The task: find which of 9 crystals of space group P-3m1 reaches a density of states near the Fermi level of 0.80 states/eV per atom, within 0.02 states/eV per atom, calculating one candidate at a time with LDA in Elk 10.4.9. The crystal structures come from an earlier relaxation with rev-vdW-DF2. Known values of mean atomic mass for the candidates:

| candidate | mean atomic mass (u) |
|---|---|
| Ga2Ge2S5 | 49.4 |
| Ga2Ge2Se5 | 75.5 |
| PdReTe4 | 133.8 |
| BSbAs2 | 70.6 |
| TiMo2Se6 | 79.3 |
| MoSnS4 | 57.1 |
| PbP | 119.1 |
| PdMoTe4 | 118.8 |
| Ga2Ge2Te5 | 102.5 |

For crystals of space group P-3m1, earlier results link a higher mean atomic mass to a higher density of states near the Fermi level in most cases, which guides the choice of candidate.

The search starts with Ga2Ge2S5: 0.11 states/eV per atom. Too low. Moving to a higher mean atomic mass, the next candidate is PdReTe4 (133.8 u), which yields 0.89 states/eV per atom. A straight line through the last two results puts the target at a mean atomic mass of about 124.1 u. Of the crystals left, PbP comes nearest (119.1 u), and it gives 0.57 states/eV per atom. For a target of 0.80 states/eV per atom, the search rule and the results so far narrow the mean atomic mass to between 119.1 u and 133.8 u. No untried candidate lies in this interval, so the search stops here. The closest result remains 0.89 states/eV per atom, for PdReTe4.